Search over pressure for a set lattice parameter c in GaIn2BN4 (Cm)

This entry looks for the pressure at which GaIn2BN4 (Cm) has a lattice parameter c of 5.503 Å, within 0.004 Å. The runs use PBE in VASP. Runs are available only at 0, 2, 4 and 6 GPa.

The search starts at 0 GPa. The result there is 5.570 Å. The value so far is too high. It is known that pressure usually shortens the lattice parameters. The next setting is therefore 4 GPa. It gives 5.522 Å. A straight line through the last two runs reaches the target at about 5.6 GPa. The nearest available setting is 6 GPa. It gives 5.500 Å. This is within the tolerance of the target. The search ends.